This entry records a search for the biaxial strain in the (001) plane at which SiGeO4 (Cmmm) has a strain normal to the plane of -1.4 %, to within 0.2 %. All runs use rigid-ion Morse in LAMMPS 22 Jul 2025. The accessible settings are limited to -2, -1, +1 and +2 %, and the answer is therefore confined to these values.

Starting at -2 %, the calculation yielded 1.6 %. Since the value so far is too high and a crystal that is stretched in a plane usually gets thinner across it, the search continued with +1 %. This run gave -0.7 %. According to a linear estimate based on the last two runs, the target lies at about +1.9 %. The nearest possible setting is +2 %, and it gave -1.4 %. The target is thus met within the tolerance, and the search concludes.

For reference, all runs are collected in the following table in chronological order.

| strain (%) | normal strain (%) |
|---|---|
| -2 | 1.6 |
| 1 | -0.7 |
| 2 | -1.4 |